I tried to determine the pressure at which AlH3 (R-3c) reaches a mean nearest-neighbour distance of 1.7180 Å, allowing a deviation of 0.0010 Å. All runs were done with LDA in VASP 6.6.1. My calculations are limited to the settings 0, 1.5, 3, 4.5 and 6 GPa.

The first calculation was at 3 GPa, and the result was 1.7054 Å. Because pressure usually brings the atoms closer together, and my value was too low, I tried 1.5 GPa next and obtained 1.7113 Å.

From a linear estimate based on the last two runs, the target should be at about -0.2 GPa. I ran the closest available setting, 0 GPa, and got 1.7175 Å. That is close enough to the target of 1.7180 Å, and the search ended after three runs.

The table below lists all of my runs in the order I made them.

```
pressure (GPa)  mean nearest-neighbour distance (Å)
3                                            1.7054
1.5                                          1.7113
0                                            1.7175
```